Setting the strain along [110] under uniaxial stress for a target uniaxial stress in GaAs (zinc blende)

Calculations with PET-OMat-S in UPET 0.3.1 are used to find the strain along [110] under uniaxial stress at which the uniaxial stress of GaAs (zinc blende) comes to 2.259 GPa, within 0.200 GPa. The available runs cover -2.4, -1.2, +1.2 and +2.4 % and nothing in between.

At +1.2 %, the first calculation yields 1.134 GPa. So far the result is too low, and more stretching needs more tensile stress. That points the search toward +2.4 %, where the value becomes 2.203 GPa. This result falls inside the tolerance, and the search stops here.